A search among crystals that contain cadmium for a specified mean nearest-neighbour distance

Which of 11 crystals that contain cadmium has a mean nearest-neighbour distance of 2.5595 Å, within 0.0300 Å? The mean nearest-neighbour distance is calculated for one candidate at a time with r2SCAN in GPAW. The table below gives the known mean atomic mass for every candidate.

| candidate | structure | mean atomic mass (u) |
|---|---|---|
| Ti3ZnCdO8 | R3m | 34.57 |
| Cd4SeS3 | Pm | 78.10 |
| Li2CdGe | Heusler | 49.73 |
| CdPtTeSe | P4/mmm | 128.52 |
| Mg2ZnCdTeSO2 | Pm | 52.26 |
| ZnCdSnPbAs4 | I-4 | 100.42 |
| MgZnCdSe3 | P3m1 | 73.17 |
| ScInCdSe4 | P222 | 84.01 |
| Cd3Sb2 | Pn-3m | 116.15 |
| Sc2CdSnO6 | P-6m2 | 41.70 |
| CdPbTeS | R3m | 119.82 |

Among crystals that contain cadmium, a higher mean atomic mass has in earlier results mostly gone together with a larger mean nearest-neighbour distance. The search makes use of this tendency.

The search starts with CdPbTeS, and the result is 2.9114 Å. The last value being too high, Cd4SeS3 follows, with a lower mean atomic mass of 78.10 u. It returns 2.5537 Å. Since the value is sufficiently close to the target of 2.5595 Å, this is the crystal that was being looked for. The search required two runs.